A target volume per atom among crystals that contain nitrogen

Calculations with r2SCAN+D4 in the unnamed code are run on one candidate at a time to find which of 12 crystals that contain nitrogen has a volume per atom of 14.938 Å³, within 0.300 Å³.

Before any calculation of the target property, the mean atomic mass of every candidate was already available, as listed below.

| candidate | structure | mean atomic mass (u) |
|---|---|---|
| AgCNO | Cmcm | 37.47 |
| Li4HN | I4_1/a | 7.13 |
| B3P2N | Cmc2_1 | 18.06 |
| GaBPN | P-6m2 | 31.38 |
| Al5Ga3As4N4 | Cm | 43.74 |
| B3PN2 | Cmc2_1 | 15.24 |
| Zn2GaPN4 | I-4 | 35.94 |
| SiBPN4 | R3 | 17.99 |
| Si3N4 | Fd-3m | 20.04 |
| AlN | zinc blende | 20.49 |
| In3P2N | P3m1 | 70.07 |
| Al2PN | Pmn2_1 | 24.74 |

Since earlier results for crystals that contain nitrogen show that those with a higher mean atomic mass mostly also have a larger volume per atom, the mean atomic mass served as a guide in choosing the next candidate.

The search starts with B3P2N, whose volume per atom comes out at 9.479 Å³.

Since the value lies below the target, the search moves to a higher mean atomic mass and takes AgCNO (37.47 u), which yields 14.758 Å³.

This crystal is the one that was looked for, and the search stopped here.